Finding the biaxial strain in the (001) plane at which MgO2 (Pa-3) reaches a given volume per atom

To find the biaxial strain in the (001) plane that gives MgO2 (Pa-3) a volume per atom of 9.20 Å³ within 0.01 Å³, I ran PBEsol+D3(BJ) calculations in the unnamed plane-wave code. Runs are possible only at -1.5, -1, -0.5 and 0 %.

I started at 0 %, which gives 9.27 Å³. The value so far is too high. Since stretching a crystal usually gives it more volume, the next run was -0.5 %, which gave 9.20 Å³. The target is met at -0.5 %, with 9.20 Å³, after two runs in total.